The biaxial strain in the (0001) plane at which the density of GaS (P6_3/mmc) reaches 4.151 g/cm³, within 0.009 g/cm³, is sought. It is determined by calculations with LDA in CP2K 2026.2. Runs are limited to the following settings: -2.25, -1.5, -0.75 and 0 %.

The first run, at -2.25 %, gives 4.227 g/cm³. So far the value is too high. It is known that stretching a crystal usually lowers its density, and the search is therefore moved to -1.5 %, where 4.180 g/cm³ results.

A straight line through the last two runs reaches the target at about -1.04 %. The nearest available setting, -0.75 %, gives 4.135 g/cm³. The search ends without a suitable setting. The neighbouring settings -1.5 % and -0.75 % give results on either side of the target, 4.151 g/cm³, and both lie outside the tolerance. The nearest result, 4.135 g/cm³, belongs to -0.75 %. Linear interpolation places the target at about -1.02 %.